Aim: among 13 crystals that contain hafnium, find one with a formation energy of -1.4170 eV/atom, within 0.0800 eV/atom. Candidates are calculated one by one with AM05 in SIESTA. The mean nearest-neighbour distance of every candidate is already known from earlier calculations. The values are these.

\begin{tabular}{lrr}
\hline
candidate & structure & mean nearest-neighbour distance (Å) \\
\hline
Hf5N5O2 & C2/m & 2.16 \\
HfTiO4 & P-4m2 & 1.98 \\
HfTa2NbV2C4 & Pm & 2.13 \\
HfCu & CsCl type & 2.76 \\
ZrHfTi2Nb2N6 & P3m1 & 2.17 \\
HfTi2NbN4 & P2/m & 2.14 \\
Hf3C2N & I4/mmm & 2.28 \\
HfSi2GeO8 & Cm & 1.81 \\
Hf5P5O2 & C2/m & 2.33 \\
ZrHfTiMoSi8 & P2 & 2.54 \\
Sr2Hf2Pb2As & Cc & 2.89 \\
ZrHfC2 & I4\_1/amd & 2.31 \\
Hf2Ti2CN & P2 & 2.13 \\
\hline
\end{tabular}

In earlier results for crystals that contain hafnium, the formation energy was mostly higher where the mean nearest-neighbour distance was larger. This rule, limited to crystals that contain hafnium, informs the selection. First candidate: ZrHfTiMoSi8. It gives -0.6505 eV/atom. Above the target, so the search moves to a smaller mean nearest-neighbour distance. Hf3C2N, with 2.28 Å, gives -1.4156 eV/atom. This crystal is the one sought. The search is complete after two runs.